### In-plane stress of Bi3Te2Se (P3m1) as a function of biaxial strain in the (0001) plane

The task is to find the biaxial strain in the (0001) plane at which the in-plane stress of Bi3Te2Se (P3m1) reaches 0.399 GPa, within 0.080 GPa. LDA calculations in CP2K provide the answer. The available runs cover -1, -0.5, +0.5 and +1 % and no settings in between.

The first run, at -0.5 %, gives -0.390 GPa. The current result is too low, and more stretching needs more tensile stress. The search therefore tries +1 % next and obtains 0.742 GPa.

From the last two runs, a linear estimate gives about +0.55 %. The closest setting is +0.5 %, and it gives 0.378 GPa. The result lies within the tolerance, which ends the search after three runs.

The table below gives the full sequence of runs, in the order in which we made them.

| strain (%) | in-plane stress (GPa) |
|---|---|
| -0.5 | -0.390 |
| 1 | 0.742 |
| 0.5 | 0.378 |